Protocol: selecting one of the crystals that contain cadmium by its maximum zone-centre phonon frequency without LO shift

Which of 17 crystals that contain cadmium has a maximum zone-centre phonon frequency without LO shift of 733.87 cm⁻¹, within 20.00 cm⁻¹? I calculate the maximum zone-centre phonon frequency without LO shift candidate by candidate with r2SCAN in the unnamed code.

From earlier calculations I already have the volume per atom for every candidate:

```json
[
  {"candidate": "HgCdTe2", "structure": "P3m1", "volume per atom (Å³)": 35.411},
  {"candidate": "CsCdBr3", "structure": "P6_3/mmc", "volume per atom (Å³)": 35.272},
  {"candidate": "Lu2CdSiO6", "structure": "R-3", "volume per atom (Å³)": 11.492},
  {"candidate": "ZnCd5Se6", "structure": "P3m1", "volume per atom (Å³)": 27.798},
  {"candidate": "Cd4Ni", "structure": "I4/mmm", "volume per atom (Å³)": 21.936},
  {"candidate": "ZnCdSe2", "structure": "R3m", "volume per atom (Å³)": 25.691},
  {"candidate": "Zn2CdO3", "structure": "Imm2", "volume per atom (Å³)": 13.103},
  {"candidate": "Cd3TeSe2", "structure": "P3m1", "volume per atom (Å³)": 30.895},
  {"candidate": "MgZnCd2Te4", "structure": "Amm2", "volume per atom (Å³)": 33.131},
  {"candidate": "Cd2HgS3", "structure": "P3m1", "volume per atom (Å³)": 25.599},
  {"candidate": "Li2CdSiS4", "structure": "I-4", "volume per atom (Å³)": 20.845},
  {"candidate": "ZnCdTeSe", "structure": "Pmm2", "volume per atom (Å³)": 28.635},
  {"candidate": "ZnCdTe2", "structure": "Pmn2_1", "volume per atom (Å³)": 31.771},
  {"candidate": "CdPbTeSe", "structure": "R3m", "volume per atom (Å³)": 28.653},
  {"candidate": "Zn5Cd2Te7", "structure": "R3m", "volume per atom (Å³)": 30.419},
  {"candidate": "Cs4CdAsP", "structure": "R3m", "volume per atom (Å³)": 47.105},
  {"candidate": "Zn2CdHgS4", "structure": "P3m1", "volume per atom (Å³)": 22.520}
]
```

For crystals that contain cadmium, earlier results show the volume per atom and the maximum zone-centre phonon frequency without LO shift mostly moving in opposite directions: a larger volume per atom, a lower maximum zone-centre phonon frequency without LO shift. I choose the candidates with this in mind.

Run 1: Cd2HgS3, with a maximum zone-centre phonon frequency without LO shift of 290.45 cm⁻¹.

Since the result falls short of the target, I choose Lu2CdSiO6, with a smaller volume per atom of 11.492 Å³. It yields 740.74 cm⁻¹.

The result is close enough to 733.87 cm⁻¹, so this crystal is my answer.